### Identification of a crystal with a prescribed minimum direct gap among crystals that contain cadmium

Calculations with HSE06 in VASP are performed on one candidate at a time to find which of 14 crystals that contain cadmium has a minimum direct gap of 4.5 eV, within 0.1 eV. The calculations were carried out on structures that had already been relaxed with r2SCAN. For all candidates the mean atomic mass is available beforehand, as given below.

```
candidate	mean atomic mass (u)
ZnCdTe2 (R3m)	108.2
Cd2Pb2TeS3 (R3m)	107.9
CdO2 (Pa-3)	48.1
Mg5CdO6 (P4/mmm)	27.5
CdSnO3 (Pnma)	55.8
Cd2HgS3 (P3m1)	86.9
CdSe (zinc blende)	95.7
Cd4TeSe3 (P3m1)	101.8
MgZn2CdO4 (Amm2)	41.4
Be4CdSe2S3 (R3m)	40.3
Zn3CdSeS3 (P3m1)	60.5
CsCdBr3 (cubic perovskite)	97.0
Zn5CdSe2S4 (P3m1)	60.5
ScAlCd4O7 (P6_3/mmc)	48.7
```

Among crystals that contain cadmium, a higher mean atomic mass has been found in earlier results to go mostly with a smaller minimum direct gap, and the selection was guided accordingly. For CdO2, the first crystal calculated, the minimum direct gap comes out as 3.2 eV. This result is too low, so a crystal with a lower mean atomic mass is taken next: Mg5CdO6, with a mean atomic mass of 27.5 u. It gives 4.6 eV. This crystal meets the target within the tolerance and is thus the one being looked for.